**Selection of a crystal from crystals that contain scandium for a set elastic constant C44**

Among 11 crystals that contain scandium, a crystal with an elastic constant C44 of 65.9 GPa, to within 4.0 GPa, was sought. Candidates were calculated one after another with PET-OMat-S, using UPET.

Previously calculated values of the formation energy for the candidates were as follows.

| candidate | formation energy (eV/atom) |
|---|---|
| YSc3GaN5 (R3m) | −1.492 |
| ScTi3N4 (Pm-3m) | −1.806 |
| ScZrIr4 (F-43m) | −0.730 |
| YSc2N3 (I4/mmm) | −1.848 |
| ScAlN2 (R-3m) | −1.545 |
| Y2ScInN4 (R3m) | −1.293 |
| LaScIr4 (F-43m) | −0.682 |
| ScAlIn2As4 (P3m1) | −0.418 |
| ScNiSb (half-Heusler) | −0.883 |
| ScIn2N3 (P3m1) | −0.545 |
| LuSc3N (Pm-3m) | −0.564 |

In earlier results for crystals that contain scandium, crystals whose formation energy was higher mostly had a lower elastic constant C44. Candidates were chosen with this in mind. LuSc3N was calculated first, and its elastic constant C44 was found to be 41.1 GPa. To raise the result, a candidate with a lower formation energy was selected, namely ScNiSb (−0.883 eV/atom). It gave 66.7 GPa. With this result the search was complete, as the crystal met the target.